For TiH2 (fluorite), the task is to tune the biaxial strain in the (110) plane until the minimum optical phonon frequency is 1075 cm⁻¹ to within 3 cm⁻¹. The calculations were done with PET-OMat-S in UPET 0.3.1. Keep in mind that runs are only possible at -2.25, -1.5, -0.75 and 0 %, so the answer has to be one of those settings.

I started at 0 % and got 1082 cm⁻¹. Since the first run used an extreme setting and its value was too high, the search can only move one way from there. The next run, with -1.5 %, gave 1067 cm⁻¹.

From the last two runs, a linear estimate gives about -0.70 %. The next run is at -0.75 %, the closest setting available, and it gives 1069 cm⁻¹. So the search ends without a match. The results for -0.75 % and 0 % bracket 1075 cm⁻¹, but both are outside the tolerance. The nearest is -0.75 % at 1069 cm⁻¹, and a linear interpolation suggests the target would be reached at about -0.40 %.